## Search over biaxial strain in the (001) plane for a prescribed in-plane stress of HfPdSi (Pnma)

The question is at which biaxial strain in the (001) plane the in-plane stress of HfPdSi (Pnma) equals -10.6 GPa, to within 0.9 GPa. It is answered by PET-MAD-S 1.6 calculations carried out in UPET 0.3.1. Runs are available only at the following settings: -3, -1.5, +1.5 and +3 %.

At +3 %, the calculated value is 8.3 GPa. Because more stretching needs more tensile stress, and the value obtained so far is too high, the search moves to -1.5 %. This run gives -4.9 GPa. The last two results, joined by a straight line, put the target near -3.4 %. The run is made at -3 %, the closest available setting, and gives -10.4 GPa. This value lies within the tolerance around the target of -10.6 GPa, so the search stops here.